I am looking for a crystal among 10 crystals that contain tungsten whose mean nearest-neighbour distance is 1.920 Å, within 0.020 Å. Each candidate is calculated in turn with PBEsol in GPAW 26.7.0. Each candidate's mean atomic mass is already available and appears in the table below.

```
candidate,structure,mean atomic mass (u)
WMo7,P2/m,106.9
Ti3Al2W3C4,P-3m1,66.4
ZrHfWC,P-6m2,116.4
AlW6SiC4,P-6m2,100.5
Nb3Al2W3,Pmm2,110.5
VW3Si6Ge2,Cm,76.4
Ti2WMoC2,P3m1,66.6
NbWSi3C5,P3m1,42.1
W2MoSi4Ge2,C2,80.1
WS3,P4/mbm,70.0
```

Among crystals that contain tungsten, the mean atomic mass and the mean nearest-neighbour distance have mostly risen together in earlier results: where the mean atomic mass is higher, the mean nearest-neighbour distance is usually larger. The search uses this as a guide. I start with Ti3Al2W3C4, which gives 2.215 Å. That is too high, so the next candidate should have a lower mean atomic mass: NbWSi3C5, with 42.1 u. It gives 1.929 Å. This is the crystal that was looked for, so the search ends here.